### Matching a wanted band gap among crystals of space group P-4m2

The question is which of 11 crystals of space group P-4m2 has a band gap of 4.317 eV, within 0.200 eV. The band gap is calculated with HSE06 in VASP 6.6.1, for one candidate at a time.

Below, the mean nearest-neighbour distance of each candidate is given. All values stem from earlier calculations.

| candidate | mean nearest-neighbour distance (Å) |
|---|---|
| MnBeSe2 | 2.3420 |
| In2BiP | 2.6822 |
| GaAgTe2 | 2.6913 |
| GaBN2 | 1.7022 |
| Na4InBH8Cl2O8 | 1.3791 |
| HgPbSe2 | 2.7667 |
| MgCdSe2 | 2.5980 |
| Al3CuAs2Se2 | 2.4366 |
| HgPbTe2 | 2.9398 |
| Al3CuAs2S2 | 2.3607 |
| Al3CuAs2Te2 | 2.5140 |

For crystals of space group P-4m2, a larger mean nearest-neighbour distance mostly goes with a smaller band gap. The search uses this as a guide.

1. The search starts with MnBeSe2. It gives 1.987 eV.
2. The value is too low. So the search moves to a smaller mean nearest-neighbour distance. The next candidate is GaBN2 (1.7022 Å), which gives 4.412 eV.

This crystal is the one sought. The search took two runs.